The strain along [0001] under uniaxial stress at which the band gap of GaAlP2 (P3m1) reaches 2.494 eV, within 0.010 eV, is sought by calculations with GLLB-SC in GPAW 26.7.0. The crystal structures had been relaxed beforehand with LDA. The available settings are limited to -1.5, 0, +1.5 and +3 %.

The initial calculation is performed at +3 % and yields 2.282 eV. The first run was made at one end of the available settings, and its value was too low. Only settings on one side remain, so +1.5 % was run next. It gave 2.392 eV. A straight line through the last two runs reaches the target at about +0.1 %. The nearest available setting, 0 %, gives 2.491 eV. With this, 2.494 eV is reached within the tolerance, and no further setting is tried.